The search concerned NbN (NiAs type): at which biaxial strain in the (0001) plane would its maximum zone-centre phonon frequency without LO shift be 647.8 cm⁻¹, within 1.0 cm⁻¹? It was carried out with PBE in VASP. No settings other than -0.8, 0, +0.8 and +1.6 % could be used for the runs.

At 0 %, the first calculation yielded 638.8 cm⁻¹. The value was too low. Since one run alone did not indicate the direction, a second one followed at +0.8 %, giving 630.9 cm⁻¹.

The last two runs, joined by a straight line, pointed to about −0.91 %. The next run was therefore made at −0.8 %, the nearest setting available, and gave 647.5 cm⁻¹. This result met the target of 647.8 cm⁻¹ within the tolerance, which ended the search after three runs.